### Rh (hcp): finding the thickness of a film with (0001) faces that gives a target mean nearest-neighbour distance

At which thickness of a film with (0001) faces does the mean nearest-neighbour distance of Rh (hcp) come to 2.602 Å, within 0.003 Å? This is determined here by calculations with PET-MAD-S 1.6, carried out in UPET. Runs can be performed at 4.4, 6.6, 8.8 and 11 Å, and at no settings in between.

The search begins at 11 Å, with a result of 2.655 Å. The opening run sat at one end of the available settings, and the value it produced was too high. The remaining candidates all lie on one side, so 6.6 Å comes next. Its result is 2.646 Å. The direction was correct, but the step fell short. Continuing to 4.4 Å gives 2.603 Å. This is within the tolerance of the target, so the search ends here.